A target band gap among crystals that contain magnesium

Which of 12 crystals that contain magnesium has a band gap of 2.39 eV, within 0.10 eV? We calculate the band gap for one candidate at a time, with LDA in FLEUR MaX-R8.1. All structures are first relaxed with PBEsol. Only then do we compute the values.

Each candidate comes with a known mean atomic mass, listed below.

| candidate | structure | mean atomic mass (u) |
|---|---|---|
| MgPbSe2 | R-3m | 97 |
| Mg2SeS | P-4m2 | 40 |
| MgS | wurtzite | 28 |
| MgMn3Te4 | P-43m | 87 |
| MgHgS2 | P-4m2 | 72 |
| MgZn3S4 | P-43m | 44 |
| Mg4TlAg3 | Im-3m | 78 |
| MgTe | wurtzite | 76 |
| MgHgS2 | P3m1 | 72 |
| Mg2Zn3CdS6 | P31m | 46 |
| Mg2ZnPd | P4/mmm | 55 |
| MgCdAg2 | Heusler | 88 |

For crystals that contain magnesium, earlier results link the two properties: when the mean atomic mass is higher, the band gap is mostly smaller. We choose candidates with this in mind.

Candidate one is Mg2Zn3CdS6. The calculation gives 2.00 eV. This is too low. So we pick a crystal with a lower mean atomic mass: Mg2SeS, with 40 u. It gives 2.61 eV. We draw a straight line through the last two points. It predicts the target near a mean atomic mass of 42 u. The closest remaining candidate is MgZn3S4 (44 u). Its result is 2.19 eV. We stop the search after three runs. The results and the rule behind the search say that the wanted crystal should have a mean atomic mass between 40 u and 44 u. None of the untried candidates lies there. Among the crystals tried, MgZn3S4 comes closest, at 2.19 eV.